# Searching crystals of space group Imma for a target Debye temperature

SevenNet-0 calculations in SevenNet, one candidate at a time, are used to find which of 13 crystals of space group Imma has a Debye temperature of 512.49 K to within 10.00 K. The candidates and their volumes per atom, as found in earlier calculations, are as follows.

\begin{tabular}{lr}
\hline
candidate & volume per atom (Å³) \\
\hline
TiSnS4 & 22.30 \\
MoSnS4 & 22.64 \\
LiCuPt & 15.37 \\
CaTa2SnO7 & 13.67 \\
LaLuO3 & 14.86 \\
BaPbO3 & 16.52 \\
Ba2ZrHfSO5 & 16.76 \\
CoCu2S4 & 16.05 \\
TaNbC2 & 11.34 \\
BaPdS2 & 23.20 \\
MnCo2Sn3 & 18.00 \\
BaZrTi2O7 & 12.72 \\
Sn2BiSbO7 & 13.83 \\
\hline
\end{tabular}

Among crystals of space group Imma, a larger volume per atom has mostly gone with a lower Debye temperature in earlier results. The search uses this to pick candidates. The first candidate is CoCu2S4. Its Debye temperature comes out as 306.81 K. The result is too low. Moving to a smaller volume per atom, TaNbC2 at 11.34 Å³ gives 518.23 K. That is within the tolerance around the target of 512.49 K, so this crystal is the answer. The search took two runs.